Calculations with LDA in VASP determine the biaxial strain in the (001) plane that brings the volume per atom of Fe3NiB2 (Fmm2) to 8.21 Å³ within 0.01 Å³. Calculations can be run at -2, -1, 0, +1 and +2 % and at no other settings.

Starting at 0 %, the result is 8.31 Å³. The value so far is too high. Since stretching a crystal usually gives it more volume, the next setting is -1 %, which gives 8.23 Å³. Correct direction but too small a step. Run at -2 % gives 8.16 Å³. The available settings cannot reach 8.21 Å³ within tolerance. It falls between the results for the neighbours -2 % and -1 %, of which -1 % is nearer at 8.23 Å³. Linear interpolation suggests a setting of about -1.3 %.